# Picking one of the films that contain silicon by its work function

Among 11 films that contain silicon, which one reaches a work function of 4.16 eV, within 0.02 eV? We calculate the work function with r2SCAN in VASP, candidate by candidate. For each candidate, earlier calculations provide the mean nearest-neighbour distance. These values are collected below.

| candidate | crystal structure | film | mean nearest-neighbour distance (Å) |
|---|---|---|---|
| TiMoSi2(100) | Pmn2_1 | 3.9 Å | 2.495 |
| HfTa2Si6(001) | C222 | 13.3 Å | 2.576 |
| LaOs2Si2(100) | I4/mmm | 4.2 Å | 2.532 |
| ZrCuSiAs(100) | P4/nmm | 5.5 Å | 2.520 |
| HfVSi(100) | P4/nmm | 7.2 Å | 2.556 |
| TiNiSiGe(100) | Pmn2_1 | 7.7 Å | 2.406 |
| TiTaSi4(100) | C2/m | 6.8 Å | 2.557 |
| MoSiGe(010) | Fdd2 | 6.6 Å | 2.520 |
| NiIrSiGe(110) | Pmm2 | 9.1 Å | 2.374 |
| Si3C(11-20) | P3m1 | 10.1 Å | 1.990 |
| Hf2Ni3Si4(110) | Cmce | 7.2 Å | 2.358 |

We know something from earlier results. In films that contain silicon, the work function is mostly smaller when the mean nearest-neighbour distance is larger. The search uses this.

First candidate: MoSiGe(010), with a work function of 4.26 eV.

We are above the target. We pick a crystal with a larger mean nearest-neighbour distance. That is HfTa2Si6(001), with 2.576 Å, and it gives 4.16 eV.

This is the crystal we wanted. No further candidates are needed.